Using PBE in VASP, I searched for the pressure at which the lattice parameter a of TiMoN2 (R-3m) equals 2.970 Å, within a tolerance of 0.002 Å. Runs are possible only at the following settings: 0, 3, 6 and 12 GPa.

The first run, at 6 GPa, gave 2.989 Å. It is known that pressure usually shortens the lattice parameters. As the value was too high, the next run used 12 GPa, and the result was 2.971 Å. With this result the target is met within the tolerance, after two runs.